### Finding a crystal with a target density of states near the Fermi level among crystals that contain niobium

Among 14 crystals that contain niobium, I look for a density of states near the Fermi level of 0.164 states/eV per atom within 0.030 states/eV per atom. Each candidate is calculated in turn with PBEsol in VASP. The table gives the volume per atom of every candidate, as obtained in earlier calculations.

```
candidate          volume per atom (Å³)
BaNb2PbO6 (Fm-3m)                  13.3
NbCrB7C (Pm)                        7.9
ScNbSn4 (I422)                     22.9
NbPt2Mo (Pm)                       15.5
Ba2NbSnO6 (I4/m)                   14.6
ZrNbW2C4 (C2/m)                    11.0
NbSi (Cmcm)                        15.1
NbMnN (I4_1md)                     11.4
TaNb3P4 (Pmmm)                     15.8
ZrNbSiGe (Pmm2)                    17.0
NbAl2Ni (I4/mmm)                   14.2
Zr3NbN4 (Cmmm)                     11.5
Hf2NbCN2 (Immm)                    11.3
Ti3Nb2N5 (R-3m)                     9.8
```

Since earlier results for crystals that contain niobium mostly pair a larger volume per atom with a higher density of states near the Fermi level, I use the volume per atom to pick which candidate to try.

The first candidate is Zr3NbN4, for which I obtain 0.374 states/eV per atom. Too high. A crystal with a smaller volume per atom comes next, namely NbCrB7C at 7.9 Å³, which gives 0.137 states/eV per atom. This crystal is the one sought, as its value is close enough to 0.164 states/eV per atom to meet the tolerance.